ZnCoSiO4 (Imma): reaching a target strain normal to the plane by varying the biaxial strain in the (100) plane

Target: a strain normal to the plane of -1.2 % for ZnCoSiO4 (Imma), within 0.1 %. The biaxial strain in the (100) plane is varied. Runs use PET-OMat-S in UPET 0.3.1. Runs are available only at -2, -1, +1 and +2 %.

The first run is at +1 %. It gives -0.6 %.

So far the value is too high. The search moves to +2 % because a crystal that is stretched in a plane usually gets thinner across it. Result: -1.2 %. This meets the target of -1.2 %. No further runs.